# Data on Al2Ga2Se3S (P3m1): band gap versus pressure

This section follows a search for the pressure that brings the band gap of Al2Ga2Se3S (P3m1) to 0.63 eV, with a tolerance of 0.02 eV, based on PBE+D3(BJ) runs in the unnamed plane-wave code. Runs are available at 0, 1.5, 3 and 6 GPa and at no other settings, which means the setting in question can only be one of these.

The initial run is made at 0 GPa and gives 1.07 eV. The first run sat at one end of the available settings, and its value came out too high. That left settings on one side only, so the search moved to 3 GPa, which gave 0.78 eV.

A straight line through the last two runs reaches the target at about 4.6 GPa, so the nearest available setting, 6 GPa, is taken next and gives 0.62 eV. This satisfies the tolerance, and the search is complete.